**Finding a suitable minimum direct gap among crystals that contain silicon**

This example shows how to search 9 crystals that contain silicon for a minimum direct gap of 1.0 eV, to within 0.2 eV, by calculating the minimum direct gap of one candidate at a time with G0W0@PBE in VASP 6.6.1. The crystal structures used here had already been relaxed with PBE, which is a different method. The table below lists the mean atomic mass of each candidate, which is already known.

\begin{tabular}{lrr}
\hline
candidate & structure & mean atomic mass (u) \\
\hline
VCoSi & half-Heusler & 46.0 \\
SiS2 & I-42d & 30.7 \\
SiGeN2O & Cm & 28.9 \\
OsSi & P2\_13 & 109.2 \\
SiC & P3m1 & 20.0 \\
HfSi3O8 & P2/m & 32.6 \\
Si5Sn & P31m & 43.2 \\
Si2Ge3Sn & I-4m2 & 65.5 \\
Si3SnC4 & P3m1 & 31.4 \\
\hline
\end{tabular}

In earlier results for crystals that contain silicon, the mean atomic mass and the minimum direct gap mostly move in opposite directions, with a higher mean atomic mass going with a smaller minimum direct gap. This tells us which candidate to pick. The first candidate is SiS2. Its minimum direct gap comes out as 4.7 eV. Too high. Following the rule of thumb, we move to a higher mean atomic mass and try OsSi (109.2 u), which gives 0.9 eV. That falls within the tolerance, so the search among the crystals is complete.